Here the question is which of 11 films that contain zinc reaches an ionisation energy of 7.8 eV within 0.1 eV, answered by calculating one candidate at a time with r2SCAN in the unnamed plane-wave code. Earlier calculations provide the band gap of each candidate, as given in the table below.

```
candidate          crystal structure    film  band gap (eV)
HgZnTe2(110)                   I-42d  11.1 Å           1.31
InGaZnO4(11-20)                  R3m   8.4 Å           1.89
Mg3Zn2CdO6(10-10)               P31m  14.9 Å           2.08
MgZn2P2(11-20)                 P-3m1   5.9 Å           0.94
ScZnAlO4(11-20)                  R3m   4.8 Å           3.43
ZnHgSe2(100)                  Pna2_1  10.7 Å           1.20
Mg3Zn2O5(010)                   Immm   6.4 Å           3.02
ZnSnAsP(010)                      Cc   8.1 Å           0.82
ZnCdSe2(11-20)                   R3m   6.2 Å           2.09
MgZn2Te3(100)                   Imm2   6.5 Å           2.18
ZnMoO4(110)                     P2/c   3.6 Å           3.62
```

In earlier results for films that contain zinc, a larger band gap usually came with a higher ionisation energy. Candidates were selected with this in mind. To begin, Mg3Zn2CdO6(10-10) is taken, giving an ionisation energy of 6.0 eV. Since the value is below the target, the next choice is ZnMoO4(110), whose band gap is larger at 3.62 eV. The result is 7.9 eV. The search thus ends with this crystal, which meets the target within the tolerance.